Finding the right thickness of a film with (001) faces for a chosen work function in In (fcc)

At which thickness of a film with (001) faces does the work function of In (fcc) reach 3.922 eV, to within 0.006 eV? Calculations with PBE in VASP can answer that. The search is confined to 7.2, 9.6, 12 and 14.4 Å, as these are the only settings at which runs can be made.

The search opens at 7.2 Å, with a result of 4.081 eV.

With the first run at a limit of the range and its value too high, the remaining candidates all lie on one side. Trying 12 Å next gives 3.924 eV.

With that, the target of 3.922 eV is met within the tolerance after two runs.